At which biaxial strain in the (0001) plane does the mean nearest-neighbour distance of Ga2InN3 (R3) come to 1.989 Å, within 0.002 Å? Calculations with PBE, run in VASP, are used to answer this. No settings other than -2.4, -1.2, 0, +1.2 and +2.4 % are available for runs.

The first run is made at 0 %. Result: 1.999 Å. So far the result is too high. It is known that stretching a crystal usually moves its atoms apart. The next setting was therefore −1.2 %, which gave 1.988 Å. With this, the target of 1.989 Å is matched within the tolerance. The search ends here. For exactly 1.989 Å, interpolation gives about −1.09 %.